### Which of the crystals that contain silicon has the wanted minimum direct gap: work so far

This search covers 12 crystals that contain silicon. The aim is a minimum direct gap of 5.06 eV, with a tolerance of 0.20 eV, and the minimum direct gap is computed with LDA in GPAW for one candidate at a time. We did not relax the structures with the same method. They had been relaxed with PBE before these calculations.

Below is the mean atomic mass of each candidate, which is available before any of the new calculations.

```
candidate  structure  mean atomic mass (u)
MgSiO3           R3c                  20.1
Si2GeN4       P2_1/m                  26.4
Si3SnO8          P-4                  27.6
TiSiO4            P2                  23.3
SiGeSn2O8       Cmmm                  38.8
SnSiO4            C2                  35.1
SiO2          Pna2_1                  20.0
Si14GeSn       P-42m                  36.5
Hf2TiSiO8       Cmm2                  46.7
SiGeSnO6          P2                  35.0
Si3SnO8           C2                  27.6
Hf2SiSnO8       Cmm2                  52.6
```

We let earlier results guide the search. For crystals that contain silicon, those with a higher mean atomic mass have mostly shown a smaller minimum direct gap.

We started with Si2GeN4, which gives 3.62 eV. The result is below the target, which points to a crystal with a lower mean atomic mass. Next is SiO2 (20.0 u), giving 5.46 eV. A linear estimate from the two most recent results gives a mean atomic mass of about 21.4 u. The nearest remaining crystal is MgSiO3, with 20.1 u, and it gives 5.12 eV. This crystal meets the target within the tolerance, so no further candidates were needed after three runs.